The aim is a minimum direct gap of 1.645 eV for GaInSbAs (P3m1), within 0.040 eV, by changing the thickness of a film with (11-20) faces. Each setting was calculated with B3LYP, using the unnamed code. Before these calculations, the structures were relaxed with PBEsol, which is a different method from the one used for the values here. One thing to be aware of is that the setting cannot be varied freely. Runs are possible at 4.3, 6.4, 8.6 and 10.7 Å and at no other values.

I started at 4.3 Å, which gives 2.476 eV.

Starting at an extreme setting has a useful consequence here: the value was too high, so every remaining candidate lies on the same side. The next run used 8.6 Å and returned 1.948 eV.

That step went the right way but not far enough, so the next run is at 10.7 Å, further on. It gives 1.665 eV.

That is within the tolerance, so the search stops here.